# A chosen Fermi velocity for Ir (hcp), reached by varying the biaxial strain in the (0001) plane

The question is at what biaxial strain in the (0001) plane the Fermi velocity of Ir (hcp) equals 5.48 ×10⁵ m/s, give or take 0.02 ×10⁵ m/s. Each run is a PBE calculation in FLEUR. Only a fixed set of settings can be run here: -3, -2, -1 and 0 %.

Run one is at 0 % and yields 5.26 ×10⁵ m/s. We started at the end of the range, and the result came out too low. That leaves settings on one side only. Next is -2 %, which gives 5.61 ×10⁵ m/s. Going by a straight line through the last two results, the target should be near -1.3 %. At -1 %, the nearest setting, we get 5.47 ×10⁵ m/s. This meets the target, and we stop.

For reference, the full set of runs in the order they were done:

```
strain (%)  mean Fermi velocity (×10⁵ m/s)
0                                     5.26
-2                                    5.61
-1                                    5.47
```